We want the strain along [001] under uniaxial stress at which the density of NaAgO (I4/mmm) comes to 4.63 g/cm³, give or take 0.01 g/cm³. Calculations with PBE in Quantum ESPRESSO 7.5 should tell us. The choice is restricted to the settings we can actually run, which are -2, -1, 0, +1 and +2 %.

The first run, at 0 %, gives 4.57 g/cm³.

So far the result is too low. We know that stretching a crystal usually lowers its density, so that points to −2 % as the next setting. It gives 4.63 g/cm³.

That is inside the tolerance, so the search stops here after two runs.